Question: which of the 11 crystals of space group P2_1/c has a density of 4.81 g/cm³, within 0.10 g/cm³? The density is calculated with rev-vdW-DF2 in VASP, one candidate at a time.

Already available for all candidates is the mean atomic mass:

```
candidate	mean atomic mass (u)
SiBr4	69.54
SiS2	30.74
Sn5O6	62.69
Pb3O4	97.94
Sb2O3	58.30
TeH3CCl3	31.12
AsS	53.49
Sn3O4	60.02
InCl3	55.29
CrInBr3	81.31
Sn2SeS	87.11
```

Trend for crystals of space group P2_1/c from earlier results: higher mean atomic mass, mostly higher density. The candidates are chosen accordingly.

The first candidate is AsS. Its density: 3.65 g/cm³. Since the last result is too low, the next candidate has a higher mean atomic mass: SiBr4, at 69.54 u, giving 3.53 g/cm³. With SiBr4, the result moved away from the target. The rule of thumb fails here, so mean atomic mass is not the only factor. The search continues. Since the last result is too low, the next candidate has a higher mean atomic mass: CrInBr3, at 81.31 u, giving 4.78 g/cm³. This meets the target of 4.81 g/cm³, so the search ends with this crystal.